At which share of Te replaced by S does the density of AlTe (rock salt) come to 4.074 g/cm³, within 0.100 g/cm³? This is determined with r2SCAN in GPAW. The accessible settings are limited to 0, 25, 50, 75 and 100 %.

The calculation at 100 % comes first and gives 2.853 g/cm³. The value from the first run, made at an extreme setting, is below the target. The search therefore moves to the settings on one side, starting with 50 %, which gives 4.133 g/cm³. This is within tolerance of the target, and the search ends. Interpolation between the runs places exactly 4.074 g/cm³ at about 52.3 %.